At which biaxial strain in the (100) plane does the minimum direct gap of Ga8Se5S3 (Cm) reach 1.46 eV, within 0.03 eV? This was determined by LDA calculations in VASP. All calculations start from structures relaxed with r2SCAN+D3(BJ). The setting may take the values -3.6, -2.4, -1.2 and 0 % and no others.

At 0 %, the initial calculation yields 0.99 eV.

The value from the first run, taken at an end of the range, was too low. Since the search cannot go further in that direction, it proceeds to −2.4 %, where the value is 1.47 eV.

The tolerance is satisfied with this run, which concludes the search after two runs.